Among 9 crystals of space group Pm that contain nitrogen, we look for one with a formation energy of -1.07 eV/atom within 0.04 eV/atom, calculating the formation energy with rev-vdW-DF2 in VASP for one candidate at a time.

The table below collects the volume per atom of every candidate from earlier calculations.

| candidate | volume per atom (Å³) |
|---|---|
| B3SbN4 | 9.532 |
| InB3N4 | 8.778 |
| Ag2C2SN2O | 17.206 |
| Li2C2SN2O | 15.018 |
| AlB5N6 | 9.214 |
| Au2C2SN2O | 17.825 |
| AlB3N4 | 7.613 |
| ScB3N4 | 8.183 |
| Cu2C2SN2O | 15.658 |

Among crystals of space group Pm that contain nitrogen, a larger volume per atom mostly goes with a higher formation energy, according to earlier results. The search uses this to pick the next candidate.

We calculate InB3N4 first and obtain -0.59 eV/atom. The result is too high. A smaller volume per atom points to AlB3N4, with 7.613 Å³, and the calculation gives -1.10 eV/atom. The value lies within the tolerance, so this is the crystal in question and no further candidates need checking.